# Picking one of the crystals that contain scandium by its maximum zone-centre phonon frequency without LO shift

We look for a crystal with a maximum zone-centre phonon frequency without LO shift of 417.82 cm⁻¹, within 20.00 cm⁻¹. There are 12 crystals that contain scandium to choose from. Each candidate is calculated on its own, with SevenNet-l3i5 in SevenNet 0.13.0.

We already know the mean nearest-neighbour distance of every candidate from earlier calculations:

```
candidate	mean nearest-neighbour distance (Å)
ScAlN2 (P4/mmm)	2.1679
ScGa3 (Cu3Au type)	2.9159
YScBi2O6 (P3m1)	2.2808
Sc2Ge3Te3Se3 (C2/m)	2.7836
Sc2CdTe4 (I-4)	2.8185
ScSbO4 (I-4)	1.8996
ScNiBi (half-Heusler)	2.7078
MgSc2NbO6 (R32)	1.9636
MgSc3O (Pm-3m)	2.4283
Sc2RuBiO6 (R3)	2.0902
Y2Sc3AlN6 (P3m1)	2.2667
Sr2ScNbO6 (I4/m)	2.1491
```

Earlier results for crystals that contain scandium show a pattern. Those with a larger mean nearest-neighbour distance mostly have a lower maximum zone-centre phonon frequency without LO shift. This guides our choice.

We start with ScAlN2. Its maximum zone-centre phonon frequency without LO shift comes out as 598.35 cm⁻¹. The result is too high. Next comes a crystal with a larger mean nearest-neighbour distance. We take YScBi2O6 (2.2808 Å) and get 513.53 cm⁻¹. The linear estimate for the mean nearest-neighbour distance is about 2.4082 Å. No crystal left matches it exactly. MgSc3O comes closest with 2.4283 Å and gives 302.94 cm⁻¹. The search ends here without a match. From the results so far and the search rule, the wanted crystal should have a mean nearest-neighbour distance between 2.2808 Å and 2.4283 Å. No untried candidate lies in that range. The closest result was for YScBi2O6, with 513.53 cm⁻¹.